Target density of GaInP2 (P3m1) and the biaxial strain in the (0001) plane that yields it

We search for the biaxial strain in the (0001) plane at which the density of GaInP2 (P3m1) reaches 4.72 g/cm³ within 0.02 g/cm³, using PBEsol calculations in VASP. The available settings are limited to -4.5, -3, -1.5 and 0 %.

The first run, at 0 %, gives 4.51 g/cm³. We know that stretching a crystal usually lowers its density. As the present value is too low, the search continues with -3 % and obtains 4.72 g/cm³. With 4.72 g/cm³ at -3 %, the target of 4.72 g/cm³ is met.